Matching a set band gap: survey of crystals of space group P-43m that contain phosphorus

This memo sets out a search among 8 crystals of space group P-43m that contain phosphorus for a band gap of 1.703 eV within 0.050 eV, calculating one candidate at a time with r2SCAN+D3(BJ) in VASP.

For guidance, the mean atomic mass of each candidate, already known, is tabulated below.

```
candidate  mean atomic mass (u)
Al3InP4                      40
Al4Sb3P                      63
In4As3P                      89
In4AsP3                      78
Ga4Sb3P                      84
Al4As3P                      45
NaSrIn3P4                    64
KSrIn3P4                     66
```

Past results for crystals of space group P-43m that contain phosphorus suggest that a higher mean atomic mass mostly means a smaller band gap, and this is used to guide the search.

First candidate: NaSrIn3P4, giving a band gap of 0.716 eV. The value falls short of the target. We therefore moved to Al3InP4, whose mean atomic mass is lower at 40 u, and obtained 2.040 eV. From the last two results, a linear estimate puts the target at a mean atomic mass of roughly 46 u. Among those left, Al4As3P is nearest with 45 u. It yielded 1.669 eV. The result lies within tolerance of the target of 1.703 eV, so the search closes with this crystal.